## Adjusting the share of Se replaced by S to set the longitudinal speed of sound of InCuSe2 (I-42d)

For InCuSe2 (I-42d), we searched for the share of Se replaced by S yielding a longitudinal speed of sound of 4.07 km/s within 0.04 km/s, with each run calculated at the r2SCAN level in the unnamed plane-wave code. Runs can be carried out only at 0, 25, 50, 75 and 100 %, with no intermediate settings.

We began at 75 %, which yields 4.58 km/s. The result lies above the target. Because the direction of change is not yet known, a second run at 100 % was performed, which gives 4.81 km/s. The linear estimate based on the last two runs is about 20 %, and the closest setting that can be used, 25 %, gives 4.20 km/s. From a straight line through the last two points, the target should lie at roughly 9 %. The run at 0 %, the nearest setting available, yields 4.04 km/s. This value is within the tolerance, so the search ends after four runs.